Question: which of the 9 crystals of three elements has a mean nearest-neighbour distance of 2.0194 Å, within 0.0300 Å? I calculate the mean nearest-neighbour distance with PBE in VASP, one candidate at a time. The mean atomic mass of each candidate, known before the search:

| candidate | structure | mean atomic mass (u) |
|---|---|---|
| Mn2ZnAu | P4/mmm | 93.06 |
| W4MoN5 | Cm | 90.13 |
| TiCrH | Amm2 | 33.62 |
| Al3SbN2 | P3m1 | 38.45 |
| Al3PN2 | Cmc2_1 | 23.32 |
| Al2CoMo | P4/mmm | 52.21 |
| NaFe4Sb12 | Im-3 | 100.44 |
| TaPdGe | P4/nmm | 120.00 |
| YTaO4 | Pbcn | 55.64 |

Among crystals of three elements, a higher mean atomic mass has mostly gone with a larger mean nearest-neighbour distance in earlier results, so I let the mean atomic mass guide my choice.

I begin with W4MoN5 and get 2.1777 Å. The result is too high. Next is Al2CoMo, with a mean atomic mass of 52.21 u, which is lower. It gives 2.5301 Å. The result for Al2CoMo moved away from the target, against the rule of thumb, so mean atomic mass is not all that counts. I carry on. Since the value is too high, I pick Al3PN2, whose mean atomic mass is lower at 23.32 u. Result: 1.9941 Å. This is the crystal sought. Search finished after three runs.